The aim is the strain along [0001] under uniaxial stress at which MgSiO3 (R-3) has a uniaxial stress of 2.8 GPa, within 0.7 GPa. Runs with rigid-ion Morse in LAMMPS are used to find it. The available settings are limited to -2, -1, +1 and +2 %.

The run at +2 % comes first and gives 6.4 GPa. So far the value was too high. The next setting, −1 %, lies on the side indicated by the fact that more stretching needs more tensile stress. Its result was −3.3 GPa. By a straight line through the two latest values, the target lies at about +0.9 %. At +1 %, the nearest setting, the result is 3.2 GPa. This lies within the tolerance of the target, so the search ends.